Using VASP and PBEsol, a series of runs was performed on K2CaC2O6 (R-3m) to locate the biaxial strain in the (10-10) plane at which its mean nearest-neighbour distance equals 1.6589 Å within 0.0010 Å. The setting may take the values -3, -2, -1 and 0 % and no others.

At 0 %, the initial calculation yields 1.6647 Å. The result up to this point is too high. Given that stretching a crystal usually moves its atoms apart, the setting -2 % is taken next, and it gives 1.6518 Å. The last two runs, joined by a straight line, point to approximately -0.9 %. At -1 %, the closest available setting, the value is 1.6584 Å. This result is close enough to the target, within the stated tolerance, and the search ends at this point.